Search over biaxial strain in the (001) plane for a chosen maximum zone-centre phonon frequency without LO shift of ZrN (rock salt)

I want to know at which biaxial strain in the (001) plane the maximum zone-centre phonon frequency without LO shift of ZrN (rock salt) reaches 487.7 cm⁻¹, within 0.6 cm⁻¹. I answer this with PBE calculations in SIESTA 5.4.2. The available runs cover 0, +1, +2 and +3 % and nothing in between.

The first run, at 0 %, gives 475.6 cm⁻¹. My first run used a setting at one end of the available range, and the value came out too low. That left only the settings on one side. I ran +1 % next, and it gave 476.7 cm⁻¹. Right direction, but not far enough. At +2 % the result is 485.9 cm⁻¹. The last step went the right way but not far enough, so I go further, to +3 %. It gives 489.0 cm⁻¹. I found no setting that works. +2 % and +3 % are neighbouring settings, and the target of 487.7 cm⁻¹ lies between their results, but neither result is within the tolerance. The closer one is +3 %, at 489.0 cm⁻¹. A straight line between the two results reaches the target at about +2.6 %.

For reference, here are all the runs from this entry, in the order they were made.

| strain (%) | max. phonon at Γ, no LO shift (cm⁻¹) |
|---|---|
| 0 | 475.6 |
| 1 | 476.7 |
| 2 | 485.9 |
| 3 | 489.0 |